Goal: the biaxial strain in the (0001) plane that brings the in-plane stress of MgZnAl3GaO8 (R3m) to -3.4 GPa, within 0.6 GPa. Each run is a calculation with PET-OMat-S in UPET. The setup allows runs at -1.6, -0.8, +0.8 and +1.6 %, with no settings in between or beyond these.

The first run, at +0.8 %, gives 3.0 GPa. So far the result is too high. It is known that more stretching needs more tensile stress. That points to -0.8 % as the next setting, and it gives -3.2 GPa. This meets the target of -3.4 GPa within the tolerance, which ends the search.